**Screening crystals that contain hafnium for a chosen density of states near the Fermi level**

Out of 13 crystals that contain hafnium, we wanted the one whose density of states near the Fermi level is 0.326 states/eV per atom, give or take 0.010 states/eV per atom. Each candidate was calculated in turn with PBE, using VASP.

We already have the mean nearest-neighbour distance of each candidate from previous calculations. They are:

```
candidate,mean nearest-neighbour distance (Å)
BaHfInSn2 (Cmmm),3.125
Hf2InS3 (P-3m1),2.721
Hf2CN (R-3m),2.291
HfC (NiAs type),2.371
Hf2CoIr3Si4 (C222),2.447
HfTi2CN2 (Immm),2.179
Hf2NbCN2 (Imm2),2.237
Hf2CoNi3Si4 (P-4m2),2.386
ZrHf4C4N (R3m),2.297
Hf2Ta2CN3 (P-6m2),2.234
Sr3Hf3Al2C2 (P-4m2),2.554
HfC2 (P6/mmm),2.061
Hf3MoSi4 (Pm),2.562
```

Among crystals that contain hafnium, a larger mean nearest-neighbour distance has mostly gone with a higher density of states near the Fermi level in earlier results. I used that to guide the choice.

The search begins with HfC2. Its density of states near the Fermi level is 0.275 states/eV per atom. The value is too low. Going to a larger mean nearest-neighbour distance leads to Hf2Ta2CN3 at 2.234 Å, which gives 0.332 states/eV per atom. That is close enough to 0.326 states/eV per atom, so the search stops with this crystal.